The pressure is varied until the calculated minimum direct gap of GaAlP2 (P3m1) comes within 0.005 eV of 1.690 eV. All runs use PBE+D3(BJ) in CP2K 2026.2. The admissible settings for a run are limited to 0, 0.5, 1, 1.5 and 2 GPa.

The first run, at 1 GPa, gives 1.711 eV. This value is too high, and a single run does not show which way to go. A second run is therefore made at 1.5 GPa, giving 1.734 eV. A straight line through the last two runs reaches the target at about 0.54 GPa. The nearest available setting, 0.5 GPa, gives 1.688 eV. As this is within the tolerance of the target value, no further runs were made. The search required three runs.